We seek, among 13 films with (110) faces, a crystal whose ionisation energy is 6.74 eV, to within 0.20 eV. Candidates are calculated one after another with PBE in VASP 6.6.1. The calculations start from structures relaxed with another method, r2SCAN. The band gap of each candidate has been calculated before. The table that follows reports these results.

```
candidate       crystal structure    film  band gap (eV)
AlCuS2(110)                 I-42d   3.7 Å            2.7
SiO2(110)                  C222_1   4.3 Å            5.6
K2O(110)             antifluorite  11.2 Å            1.1
YN(110)                 rock salt   6.9 Å            1.0
GaCuS2(110)                 I-42d  11.3 Å            1.4
GeO2(110)                  rutile  15.6 Å            1.7
InAs(110)             zinc blende   8.6 Å            0.8
Ba2CaMoO6(110)              Fm-3m  11.8 Å            2.1
CdGeAs2(110)                I-42d  16.8 Å            0.5
ZrSiO4(110)              I4_1/amd   4.7 Å            3.9
TiO2(110)                P4_2/mnm   6.5 Å            2.4
InN(110)              zinc blende  10.6 Å            0.4
SnPbO3(110)                  Cmcm  12.4 Å            1.8
```

Earlier results for films with (110) faces show that those with a larger band gap mostly have a higher ionisation energy. This trend guides the choice of the next candidate. A first calculation for YN(110) gives an ionisation energy of 2.86 eV. This is too low, so a crystal with a larger band gap comes next. It is ZrSiO4(110), with a band gap of 3.9 eV, and it gives 7.73 eV. A straight line through the last two results puts the target at a band gap of about 3.3 eV. Among the remaining candidates, AlCuS2(110) comes nearest with 2.7 eV, and it gives 5.89 eV. After three runs, the search has not found the wanted crystal. The results and the guiding rule place its band gap between 2.7 eV and 3.9 eV, with 6.74 eV as the aim. No untried candidate falls in this interval. The nearest value came from AlCuS2(110), with 5.89 eV.